To find which of 14 crystals of space group P6/mmm has a volume per atom of 8.91 Å³ within 1.00 Å³, I calculated the volume per atom for one candidate at a time with PBE in the unnamed code.

The table below gives the known mean atomic mass of each candidate.

| candidate | mean atomic mass (u) |
|---|---|
| CsSn2 | 123.44 |
| Ca3Ru2Te | 75.00 |
| Ta2SiI2 | 128.76 |
| ScSi4O | 28.88 |
| B6As | 19.97 |
| Ti2C5 | 22.26 |
| Cs4Ti | 115.90 |
| SiSe3 | 66.25 |
| NaH | 12.00 |
| Ca3As | 48.79 |
| SiB3 | 15.13 |
| Mn2AlCu3 | 54.58 |
| TlSe2 | 120.77 |
| Zn2GeN2 | 46.28 |

Among crystals of space group P6/mmm, a higher mean atomic mass has mostly gone together with a larger volume per atom in earlier results, and we can use that to pick candidates. First up is CsSn2, with a volume per atom of 45.64 Å³. Too high. A lower mean atomic mass should help, so Zn2GeN2 is next, with a mean atomic mass of 46.28 u, and it gives 17.79 Å³. Drawing a straight line through the last two points, the target sits near a mean atomic mass of 21.68 u. The closest remaining crystal is Ti2C5, at 22.26 u, which gives 12.84 Å³. That is too high, so the next candidate should have a lower mean atomic mass: SiB3, with 15.13 u. It gives 8.63 Å³. So this crystal is the one, found after four runs.